**A target volume per atom among crystals that contain nitrogen**

A volume per atom of 9.42 Å³, within 0.50 Å³, is the target for a search among 12 crystals that contain nitrogen. Each candidate is calculated in turn with PBE in the unnamed code.

Values of mean atomic mass, already known, are tabulated for the candidates below.

```
candidate      structure  mean atomic mass (u)
MgSn2N2            P-4m2                  57.9
Ga2InN3            I-4m2                  49.4
HfB3N             P6/mmm                  45.0
Al2BN3              P3m1                  17.8
LuY2N3             P-3m1                  65.8
Ca2Sn2N               Pm                  66.3
Ga4AsN3            Pm-3m                  49.5
ScTl2PtN3           P3m1                  98.7
PbHNO4            P2_1/m                  40.9
Sc5Al11N16            P1                  23.3
Al3GaIn3B3N10         P1                  33.4
CsNiN              P-6m2                  68.5
```

Earlier results for crystals that contain nitrogen show that those with a higher mean atomic mass mostly have a larger volume per atom. For crystals that contain nitrogen, this is used to guide the choice.

The volume per atom of Ga2InN3, taken first, comes out as 13.09 Å³. As the last value lies above the target, Al3GaIn3B3N10, with a lower mean atomic mass of 33.4 u, follows. It yields 11.26 Å³. A lower mean atomic mass is sought because the last value is too high. The candidate Sc5Al11N16 (23.3 u) is taken and gives 11.78 Å³. The value obtained for Sc5Al11N16 moved in the wrong direction, so the mean atomic mass alone does not decide the outcome. Further candidates are calculated. With the result too high, Al2BN3 is calculated next, as its mean atomic mass of 17.8 u is lower. The value obtained is 9.14 Å³. This is the crystal that was looked for. The search is concluded after four runs.